**Picking a candidate from phosphorus-doped crystals with a given substitution energy**

We have 15 phosphorus-doped crystals and want the one whose substitution energy is 7.3 eV, give or take 0.3 eV. Each candidate is calculated separately with HSE06 in the unnamed plane-wave code. Here are the changes in volume per atom of the candidates, taken from calculations done before:

```
candidate	crystal structure	defect	change in volume (%)
Sr3V2O8	R-3m	P-doped, cell of 52 atoms	4.2
SrCa4O5	C2/m	P-doped, cell of 30 atoms	5.3
Ba3SnO	Pm-3m	P-doped, cell of 35 atoms	-1.8
LiNbO3	R-3	P-doped, cell of 40 atoms	7.3
MgMoO4	C2/m	P-doped, cell of 48 atoms	5.0
GaTe	rock salt	P-doped, cell of 32 atoms	-2.1
ZnAl2O4	spinel	P-doped, cell of 28 atoms	5.6
AgSbS	Pnma	P-doped, cell of 24 atoms	-0.5
NbB	Cmcm	P-doped, cell of 28 atoms	1.8
YB4	P4/mbm	P-doped, cell of 40 atoms	2.5
Ba2LaNbO6	C2/m	P-doped, cell of 40 atoms	3.4
InAs	rock salt	P-doped, cell of 32 atoms	-0.6
ZnTe	zinc blende	P-doped, cell of 32 atoms	1.1
ZnGeO3	Pnma	P-doped, cell of 40 atoms	4.5
BaZnPdSb2	P4/nmm	P-doped, cell of 30 atoms	-1.5
```

Looking at earlier results for phosphorus-doped crystals, the ones with a larger change in volume per atom mostly show a higher substitution energy, so the change in volume per atom serves as a guide in the choice.

First up is P-doped ZnAl2O4, with a substitution energy of 8.9 eV.

To bring the value down, the next candidate needs a smaller change in volume per atom. That is P-doped Sr3V2O8, with 4.2 %, which gives 6.2 eV.

Fitting a straight line to the last two results gives a change in volume per atom of about 4.8 %. The remaining candidate closest to that is P-doped MgMoO4 (5.0 %), and it comes out at 7.3 eV.

So this crystal is the one, found after three runs.